## Selecting from crystals that contain lanthanum by formation energy

One candidate at a time, the formation energy of 13 crystals that contain lanthanum is calculated with PBE in VASP 6.6.1 until one lies within 0.100 eV/atom of -2.811 eV/atom.

Listed below is the volume per atom of every candidate, as obtained in earlier calculations.

| candidate | structure | volume per atom (Å³) |
|---|---|---|
| LaTiPt2 | Heusler | 20.6 |
| La3Sn2N3O4 | Immm | 14.9 |
| LaScO3 | C2/m | 14.4 |
| LaNb2AlO8 | C2 | 11.9 |
| La3NiIr8 | P6_3/mmc | 18.4 |
| RbLaBi | I4/mmm | 44.5 |
| Ba2LaSbO6 | R-3 | 16.5 |
| LaFe2Si2 | I4/mmm | 16.3 |
| Ba2LaTi3O8 | P4/mmm | 13.6 |
| LaYAl4Rh6 | P6/mmm | 17.4 |
| LaTaO4 | Cmmm | 15.0 |
| La4Ga12Ni | Im-3m | 20.8 |
| LaTi2BiO6 | R32 | 12.4 |

The choice draws on earlier results for crystals that contain lanthanum: those with a larger volume per atom mostly show a higher formation energy. Starting with Ba2LaSbO6, the calculation gives -2.620 eV/atom. Since the result is above the target, the next candidate has a smaller volume per atom. The choice is La3Sn2N3O4 (14.9 Å³), which gives -1.661 eV/atom. Moving away from the target, the result for La3Sn2N3O4 goes against the rule of thumb, and the volume per atom is evidently not all that counts. The search goes on. With the result too high, LaNb2AlO8 is chosen for its smaller volume per atom of 11.9 Å³. It yields -2.855 eV/atom. This crystal is the one the search was looking for, found after three runs.